**Exercise: matching a formation energy within a set of crystals that contain titanium**

The task is to find, among 11 crystals that contain titanium, a crystal whose formation energy is -3.03 eV/atom within 0.10 eV/atom. Each candidate is computed in turn with PBE in GPAW 26.7.0. From earlier calculations we already have the mean nearest-neighbour distance for every candidate:

| candidate | mean nearest-neighbour distance (Å) |
|---|---|
| TiZn2GeO6 (R3) | 1.919 |
| ZrTi3O8 (P-42m) | 1.913 |
| Hf4Ti2SiGeO16 (Pmmm) | 1.935 |
| ZrTiW2Si4 (Pmm2) | 2.603 |
| HfTiGa4 (Pmmm) | 2.649 |
| TiTaN2 (P-6) | 2.069 |
| Ti4AlMo2Sn (R-3m) | 2.733 |
| Ba3HfTi2O9 (P-3m1) | 2.185 |
| Ti2TaCo8Mo (P3m1) | 2.463 |
| TiMoC (P3m1) | 2.119 |
| TiNb (R-3m) | 2.938 |

Earlier results for crystals that contain titanium show that those with a larger mean nearest-neighbour distance mostly have a higher formation energy. This guides the choice of the next candidate. Starting with HfTiGa4, the calculation gives a formation energy of -0.29 eV/atom. Too high, then. Next is ZrTi3O8, whose mean nearest-neighbour distance of 1.913 Å is smaller, and it yields -3.02 eV/atom. This is the crystal we were looking for, so the search ends.